Among 10 crystals of space group Pm-3, we looked for one with a longitudinal speed of sound of 5.065 km/s, allowing 0.080 km/s, and evaluated the candidates one by one with PET-OMAD-S in UPET 0.3.1.

The table below lists the mean nearest-neighbour distance of each candidate, as known from earlier calculations.

```
candidate	mean nearest-neighbour distance (Å)
GaMo6P	2.488
GaMo6Bi	2.521
Nb6IrSn	2.621
AgPtMo6	2.556
AlPtW6	2.528
GaMo6Sb	2.531
Nb6AlAs	2.633
Ta6SnSb	2.698
Ta6AlPt	2.638
GaMo6As	2.525
```

The choice is guided by earlier results for crystals of space group Pm-3, in which a larger mean nearest-neighbour distance mostly came with a lower longitudinal speed of sound.

We started with AgPtMo6, which gives 5.611 km/s.

The value is above the target, and the next candidate therefore has a larger mean nearest-neighbour distance. For Nb6IrSn, with 2.621 Å, the result is 5.126 km/s.

This is within the tolerance, so the crystal sought has been found after two runs.